**Finding the biaxial strain in the (001) plane that gives AlGaCu2O4 (Imm2) the wanted minimum direct gap**

I am looking for the biaxial strain in the (001) plane at which the minimum direct gap of AlGaCu2O4 (Imm2) comes to 1.72 eV (within 0.01 eV), using r2SCAN+D4 in VASP. Before these calculations, the structures had been relaxed with r2SCAN. Runs are possible only at -1, -0.5, 0, +0.5 and +1 %, so the answer has to come from these settings.

I started at 0 %, which gives 1.85 eV.

The result lies above the target. To find out which way to go, I added a run at −0.5 %, with a result of 1.92 eV.

From a straight line through the two most recent points, the target should be near +0.93 %. Running at +1 %, the closest available setting, gives 1.73 eV.

This is within the tolerance, so I stopped the search after three runs.